# Adjusting the biaxial strain in the (10-10) plane to set the density of Cu7Ag (P-6m2)

We sought the biaxial strain in the (10-10) plane at which Cu7Ag (P-6m2) had a density of 8.85 g/cm³, within 0.01 g/cm³, and answered the question with MACE-MPA-0 in MACE 0.3.16. Only the settings -1.5, -0.75, 0, +0.75 and +1.5 % were open to calculation.

The search began at 0 %, where the value came out at 8.92 g/cm³.

The value obtained so far was too high. Since stretching a crystal usually lowers its density, the next run used +0.75 %, which gave 8.85 g/cm³.

The result was therefore close enough to the target of 8.85 g/cm³, and no further runs were made.